Selecting one of the crystals that contain manganese by its mean nearest-neighbour distance

Which of 12 crystals that contain manganese has a mean nearest-neighbour distance of 1.94 Å, within 0.03 Å? To answer this, we calculate the mean nearest-neighbour distance of one candidate after another with PBE in VASP 6.6.1.

The table below gives the mean atomic mass of every candidate, which is known beforehand.

```
candidate    structure  mean atomic mass (u)
Mn3O4         I4_1/amd                    33
MnFeCoPt          Pmmm                    91
Mn2AuPd           Pmmm                   103
MnFe2Ni3Pd2       Pmm2                    69
MnW3              R-3m                   152
ZrMnOsW          I-4m2                   130
MnCoSb4           P2/m                   100
TiMnPb2O6       P4/mmm                    61
TiVMn             Imma                    51
MnAgAsS3            Cc                    56
NbMnFe4          P-6m2                    62
BaCaMn2O6        P-6m2                    38
```

Among crystals that contain manganese, a higher mean atomic mass has mostly gone together with a larger mean nearest-neighbour distance in earlier results. We use this tendency to choose among the candidates.

The first calculation, for ZrMnOsW, yields a mean nearest-neighbour distance of 2.73 Å. As the result is too high, we proceed to Mn3O4, whose mean atomic mass of 33 u is lower. The calculation gives 1.96 Å. The value is within the tolerance of the target, and this crystal is the one sought.